### Control of the lattice parameter a of MgZrAl2O6 (R32) by way of the pressure

At which pressure does the lattice parameter a of MgZrAl2O6 (R32) reach 5.1334 Å, within 0.0020 Å? Calculations with rigid-ion Morse in LAMMPS are used to find out. No setting other than 0, 1.5, 3, 4.5 and 6 GPa is available for a run.

The search begins at 6 GPa, which gives 5.0976 Å. The current result is too low, and pressure usually shortens the lattice parameters. This points to 3 GPa as the next setting. The run there gives 5.1153 Å. By a linear estimate from the two most recent runs, the target lies at about -0.1 GPa. At 0 GPa, the nearest available setting, the result is 5.1341 Å. This is within the tolerance, and the search ends.